Finding the strain along [001] under uniaxial stress that gives InBi (P4/nmm) a set uniaxial stress

The task: find the strain along [001] under uniaxial stress that gives InBi (P4/nmm) a uniaxial stress of 0.19 GPa, within 0.05 GPa. We calculate with PBE in VASP. We can run the calculation only at -2.4, -1.2, +1.2 and +2.4 %.

Run one uses -2.4 % and yields -0.45 GPa. Here more stretching needs more tensile stress. Our result is too low, so +1.2 % is the sensible next step. It yields 0.22 GPa. This lies within the tolerance of the target, so the search ends.